Finding the strain along [0001] under uniaxial stress that gives SiO2 (P3_121) a chosen transverse strain

At what strain along [0001] under uniaxial stress does the transverse strain of SiO2 (P3_121) reach −0.179 %, to within 0.040 %? We answer this with PBE calculations in SIESTA 5.4.2. Since calculations could be done at -2, -1, +1 and +2 % only, the question must be answered among these values.

The search opens with a run at −2 %, which gives 0.431 %. The value so far is too high. Since a crystal that is stretched in one direction usually shrinks across it, the next setting to try is −1 %, which gives 0.211 %.

A straight line through the last two runs reaches the target at about +0.8 %. The nearest available setting is +1 %, which gives −0.175 %. Since this is within the tolerance of the target value, the search is complete after three runs.